# Which biaxial strain in the (001) plane brings CsF (rock salt) to the target minimum direct gap?

This part looks for the biaxial strain in the (001) plane that gives CsF (rock salt) a minimum direct gap of 5.593 eV, within 0.007 eV. All runs use PBEsol in Quantum ESPRESSO 7.5. We can only run the calculation at 0, +1, +2 and +3 %.

The first run, at 0 %, gives 5.638 eV. A first run at the outermost setting gave a value that was too high. The only way to go from there is toward the other end, so we tried +1 % next and got 5.593 eV. With that, the result is within the tolerance and the search is done.